To find where the minimum direct gap of Bi2S2O (P4/nmm) comes to 1.191 eV, within 0.010 eV, we vary the pressure and calculate each setting with DD-r2SCANH in VASP. Before these calculations, HSE06+D3 relaxes the crystal structures. We can compute the crystal only at 0, 2, 4 and 8 GPa.

At 0 GPa, the calculation returns 1.315 eV. No setting lies past the first one, and that first run gives a value that is too high. The search therefore turns to the remaining side and tries 4 GPa, which produces 1.193 eV. The value falls inside the tolerance around the target, which ends the search after two runs.